Which biaxial strain in the (111) plane gives Mg3NF3 (Pm-3m) a band gap of 3.332 eV? We accept results within 0.020 eV. The calculations use Elk with PBEsol. Only a fixed set of settings can be used. These are -1.2, 0, +1.2 and +2.4 %.

We start at 0 %. The result is 3.718 eV. This is too high. One run does not show which way to go, so we try +2.4 %. It gives 3.340 eV. The result lies within the tolerance of the target value. We stop.